The surface energy of films that contain nickel and a search for a chosen value

Among 16 films that contain nickel, I searched for the one whose surface energy is 1.41 J/m², with a tolerance of 0.07 J/m². I calculated the surface energy for each candidate in turn using PBEsol in VASP.

From earlier calculations, I already knew the mean nearest-neighbour distance of each candidate. These values are listed here:

```
candidate        crystal structure    film  mean nearest-neighbour distance (Å)
NiRuSiGe(010)               Pmn2_1  16.5 Å                                 2.35
LuNi2B2C(100)               I4/mmm   6.9 Å                                 1.81
MgNiTe4(001)                P2_1/c   6.7 Å                                 2.59
AlNi(11-20)                   P3m1   4.1 Å                                 2.36
ZnInNiBi(11-20)               P3m1   8.6 Å                                 2.54
CoNiSi(100)                   Pnma   9.8 Å                                 2.28
Al2NiRh(110)                P4/mmm   4.1 Å                                 2.47
CoNiCu(100)                   Imm2   6.2 Å                                 2.37
NiB(001)                      Cmcm   7.4 Å                                 1.93
Cd3Ni(111)              Cu3Au type   9.5 Å                                 2.74
CoNiSi2(100)                Pmn2_1   4.7 Å                                 2.22
KNi2Sb2P2(100)                Immm  15.7 Å                                 2.43
Al2NiPt(110)                P4/mmm   8.4 Å                                 2.49
Mg3NiC4(010)                  Immm   6.5 Å                                 1.76
Al3CoNiCu(010)                Amm2   8.2 Å                                 2.44
Co2NiPd(110)                  Pmmm   6.2 Å                                 2.41
```

I chose the next candidate based on earlier results for films that contain nickel, where a larger mean nearest-neighbour distance usually comes with a lower surface energy.

The first candidate I calculated was CoNiSi2(100), and its surface energy came out as 2.28 J/m². Since the result was above the target, I moved to a larger mean nearest-neighbour distance and tried ZnInNiBi(11-20) (2.54 Å), which gave 0.84 J/m². A linear estimate from the last two results pointed to a mean nearest-neighbour distance of about 2.41 Å. I picked Co2NiPd(110), with 2.41 Å, as the closest remaining crystal and obtained 2.05 J/m². A straight line through the last two results puts the target at a mean nearest-neighbour distance of about 2.48 Å. Of the candidates left, Al2NiRh(110) (2.47 Å) comes nearest, and it gave 1.98 J/m². Because the result was too high, I looked for a larger mean nearest-neighbour distance and chose Al2NiPt(110) at 2.49 Å. I got 1.46 J/m². I took this crystal as the answer, having made five runs.